One candidate at a time, r2SCAN+D3(BJ) calculations in the unnamed code give the maximum gap near the Fermi level of 14 point defects in crystals that contain germanium, until one reaches 3.7 eV within 0.1 eV. Earlier calculations give the change in volume per atom of each candidate:

\begin{tabular}{lrrr}
\hline
candidate & crystal structure & defect & change in volume (\%) \\
\hline
BaGeB2O6 & R-3 & 25\% Al & 4.20 \\
GeO2 & P3\_121 & F-doped, cell of 27 atoms & 2.30 \\
GeS2 & P4\_2/nmc & Zn-doped, cell of 24 atoms & -0.68 \\
CaGe2O5 & Pbam & Sn-doped, cell of 32 atoms & 2.80 \\
SiGeSn2O8 & Imm2 & In-doped, cell of 48 atoms & 0.76 \\
MgGeP2 & I-42d & In-doped, cell of 40 atoms & 0.41 \\
Si7GeC8 & R3m & 12.5\% N & -0.69 \\
Cd2SiGeO6 & R3 & Ga-doped, cell of 40 atoms & 1.57 \\
Ge3N4 & P31c & B-doped, cell of 28 atoms & -4.04 \\
Ge & diamond & Ta-doped, cell of 32 atoms & 1.14 \\
MgGeO3 & R-3 & S-doped, cell of 40 atoms & 3.83 \\
GeBiTe3 & P-31m & Se-doped, cell of 30 atoms & -0.89 \\
ZrGeTe4 & Cmc2\_1 & Bi-doped, cell of 36 atoms & -0.54 \\
Si2GeN4 & Imma & C-doped, cell of 28 atoms & 1.18 \\
\hline
\end{tabular}

Within point defects in crystals that contain germanium, earlier results link a larger change in volume per atom to a larger maximum gap near the Fermi level in most cases. This points the search to the next candidate.

For Ga-doped Cd2SiGeO6, calculated first, the result is 2.6 eV. This is too low, so a crystal with a larger change in volume per atom is next: S-doped MgGeO3, with 3.83 %. It gives 3.9 eV. A straight line through the last two results puts the target at a change in volume per atom of about 3.48 %. Of the remaining candidates, Sn-doped CaGe2O5 comes nearest, with 2.80 %, and it gives 3.7 eV. The search stops here, since this crystal meets the requirement. It took three runs.